Biaxial strain in its plane as a handle on the electron affinity of HfSe2 (single layer)

The goal is an electron affinity of 4.97 eV, within 0.01 eV, for HfSe2 (single layer). The setting to adjust is the biaxial strain in its plane, and each run uses PBEsol in VASP. For this exercise, the available settings are limited to 0, +1, +2 and +4 %.

The first run, at 0 %, gives 5.03 eV. Since the starting setting was an extreme one and its result came out too high, the search can only move in one direction. Trying +1 % gives 5.00 eV. Next, a linear estimate from the last two runs gives about +2.0 %, so the run is made at +2 %. It gives 4.97 eV. That is close enough to 4.97 eV to lie within the tolerance, so the search stops after three runs.